The target is a minimum direct gap of 0.434 eV for GaAs (zinc blende), within 0.009 eV. The setting to vary is the shear strain between [110] and [001]. Each run uses PBE in FLEUR. The crystal structures were relaxed beforehand with a different method, PBEsol. The available settings are 0, +1.5, +3 and +4.5 %, and no others.

The first run is at 0 %. It gives 0.495 eV. The first run sat at an end of the range. Its value was too high. So only the settings on one side are left. We try +3 % next and get 0.374 eV. A linear estimate from the last two runs gives about +1.5 %. The closest setting we can use is +1.5 %. The result is 0.436 eV. This is within the tolerance. The search ends.